We seek the shear strain between [100] and [001] at which Ga2NiRu (P4/mmm) has a mean nearest-neighbour distance of 2.5007 Å, to within 0.0020 Å. The mean nearest-neighbour distance is calculated with LDA using VASP. Consider only 0, +1.5, +3 and +4.5 %, since runs at any other setting are not possible here.

The run at +4.5 % returns 2.4717 Å.

At the outermost setting the value is too low. The remaining candidates all lie on one side, and the next is +1.5 %. This run gives 2.5002 Å.

This lies within the tolerance, and the search ends.